At which pressure does the volume per atom of WSnO5 (I4mm) come to 18.47 Å³, within 0.20 Å³? This is determined here by calculations with r2SCAN, carried out in the unnamed code. Only the settings 0, 5, 10, 15 and 20 GPa were available for the runs.

The search begins at 20 GPa, with a result of 15.00 Å³. At this point the result is too low. It is known that pressure lowers the volume per atom. This points the search toward 10 GPa, where the value is 16.95 Å³. A linear estimate from the last two results places the target near 2.2 GPa, so the next run is at 0 GPa, the closest available setting. It yields 18.49 Å³. The value is close enough to the target, and the search ends after three runs.

The following table gathers every run from the preceding description, in chronological order.

| pressure (GPa) | volume per atom (Å³) |
|---|---|
| 20 | 15.00 |
| 10 | 16.95 |
| 0 | 18.49 |